Solution: tuning the mean nearest-neighbour distance of LaYScAlO6 (R3) through the strain along [11-20] under uniaxial stress

I search for the strain along [11-20] under uniaxial stress at which the mean nearest-neighbour distance of LaYScAlO6 (R3) comes to 2.0029 Å, accepting a deviation of 0.0005 Å. Each run is an LDA calculation in CP2K. Only the following settings can be computed: -1.5, -1, -0.5 and 0 %.

A first run at -0.5 % yields 1.9992 Å. The result is too low. I know that stretching a crystal usually moves its atoms apart, so the next setting is 0 %. It gives 2.0027 Å. That is close enough to the target of 2.0029 Å, and I stop.